**Picking one of the crystals that contain lead by its effective electron mass**

Here we ask which of 11 crystals that contain lead comes within 0.030 mₑ of an effective electron mass of 0.415 mₑ. Calculations with PBEsol in GPAW 26.7.0 are run for one candidate after another.

Earlier calculations give us a starting point: the band gap of each candidate, shown in the table below.

```json
[
  {"candidate": "Rb2SnPbF6 (P4/mmm)", "band gap (eV)": 1.871},
  {"candidate": "Sc2PbS4 (Pnma)", "band gap (eV)": 1.516},
  {"candidate": "ZrHfPb2O6 (I4mm)", "band gap (eV)": 2.111},
  {"candidate": "Li2GePbS4 (I-4)", "band gap (eV)": 1.187},
  {"candidate": "YVPb2O6 (Amm2)", "band gap (eV)": 2.283},
  {"candidate": "Cs4SnPbCl12 (P4/mmm)", "band gap (eV)": 1.632},
  {"candidate": "MgPb2Se2S (Immm)", "band gap (eV)": 0.526},
  {"candidate": "ZnPb2Se3 (P3m1)", "band gap (eV)": 0.552},
  {"candidate": "CsRbSnPbCl6 (P2/m)", "band gap (eV)": 1.373},
  {"candidate": "Sn5PbC6 (P3m1)", "band gap (eV)": 0.383},
  {"candidate": "PbGeO3 (C2/m)", "band gap (eV)": 1.121}
]
```

Earlier results show that, for crystals that contain lead, the effective electron mass is mostly larger where the band gap is larger. This is the rule we use to pick candidates.

The first candidate is Sn5PbC6, and its effective electron mass comes out at 0.049 mₑ.

The result is below the target. We therefore move to a larger band gap and try PbGeO3 (1.121 eV), which gives 0.601 mₑ.

We are too high, which points to a crystal with a smaller band gap. With 0.552 eV, ZnPb2Se3 fits, and it gives 0.428 mₑ.

This crystal matches the target of 0.415 mₑ, so the search ends after three runs.